Which pressure gives Ba2SrTi3O9 (Cmmm) a mean nearest-neighbour distance of 2.0668 Å, within 0.0030 Å, is the question here, and calculations with PBEsol in VASP settle it. We restrict the runs to 0, 5, 10 and 20 GPa, and no intermediate settings are computed.

At 0 GPa, the first calculation yields 2.1305 Å. The value so far is too high. Since pressure usually brings the atoms closer together, the search moves to 10 GPa, which gives 2.0960 Å. Drawing a straight line through the two latest results puts the target near 18.5 GPa. At 20 GPa, the closest setting on offer, the result is 2.0676 Å. This is within the tolerance of the target value, so the search ends.